Search over strain along [100] under uniaxial stress for a target density in HfTi2CN2 (Imm2)

The aim here is to find the strain along [100] under uniaxial stress at which HfTi2CN2 (Imm2) has a density of 8.451 g/cm³, within 0.004 g/cm³. The density was calculated with PET-OMAD-S in UPET. Runs could be performed only at -1, -0.5, 0, +0.5 and +1 %.

Starting at -0.5 %, we obtain 8.477 g/cm³. At this point the value is too high. It is known that stretching a crystal usually lowers its density. Following this, we chose +0.5 %, which gives 8.432 g/cm³. The linear estimate based on the last two runs is about +0.08 %. At 0 %, the nearest setting available, the result is 8.454 g/cm³. That result lies within the tolerance, so the search stops after three runs.